We search 11 crystals that contain selenium for a band gap of 2.94 eV, allowing 0.07 eV. The candidates are calculated one after another with PBE0, using VASP 6.6.1. Before these calculations, the structures had been relaxed with PBE.

We already know the mean atomic mass of each candidate. The values are these:

| candidate | mean atomic mass (u) |
|---|---|
| Cd2SeS (P3m1) | 83.96 |
| PbSe (zinc blende) | 143.09 |
| HgCdSe2 (P-4m2) | 117.74 |
| CdSe (wurtzite) | 95.69 |
| Zn3PbTeSe2S (Pm) | 90.12 |
| MgSe (zinc blende) | 51.64 |
| RbK3Te4Se (R3m) | 88.01 |
| ZnCdTeSe (Pmm2) | 96.09 |
| CdPbSeS (P3m1) | 107.66 |
| Y2MgSe4 (spinel) | 74.00 |
| Hg4TeSe2S (P3m1) | 140.00 |

For crystals that contain selenium, earlier results show that mean atomic mass and band gap mostly move in opposite directions: a higher mean atomic mass usually means a smaller band gap. The choice follows from this.

1. The search starts with Cd2SeS, which gives 2.30 eV.
2. Since the value is too low, we choose Y2MgSe4, whose mean atomic mass is lower, at 74.00 u. Its result is 2.92 eV.

This crystal meets the target of 2.94 eV within the tolerance, so it is the one we wanted.